# Determination of the pressure giving a set minimum direct gap for GaCuCl4 (Cmmm)

We seek the pressure that brings the minimum direct gap of GaCuCl4 (Cmmm) to 1.99 eV, within 0.02 eV, using HSE06 calculations in VASP 6.6.1. Before these calculations, the structures had been relaxed with PBEsol. Restriction: the setting is limited to 0, 2, 4, 6 and 8 GPa.

At 6 GPa, the first run gives 1.87 eV. The value is too low. One run does not give the direction, so a second run follows at 2 GPa: 1.65 eV. Estimate (straight line, last two runs): 8.2 GPa. Available setting closest to it: 8 GPa, with 1.98 eV. That meets the target of 1.99 eV within the tolerance, so no further run is needed.